Among 9 crystals of space group P422, one with a formation energy of -0.26 eV/atom, within 0.02 eV/atom, is sought. Calculations use PBE in GPAW 26.7.0, for one candidate at a time. Each candidate is listed below with its known mean atomic mass.

| candidate | mean atomic mass (u) |
|---|---|
| Mn2ZnIn8Cu | 96.45 |
| Mn2In8NiCu | 95.89 |
| TaWSe8 | 99.66 |
| Ta8Co3Ni | 140.26 |
| Hf8Al3Ga | 131.55 |
| Al8Cu2PtIr | 60.85 |
| TaNbS8 | 53.03 |
| ZrHfGe2O8 | 45.25 |
| Ta8CoNi3 | 140.22 |

Among crystals of space group P422, earlier results link a higher mean atomic mass to a higher formation energy in most cases. This guides the search.

Hf8Al3Ga is calculated first. It gives -0.30 eV/atom.

The value falls short of the target. A higher mean atomic mass is called for. Ta8CoNi3 has 140.22 u and gives -0.25 eV/atom.

This is the crystal that was sought.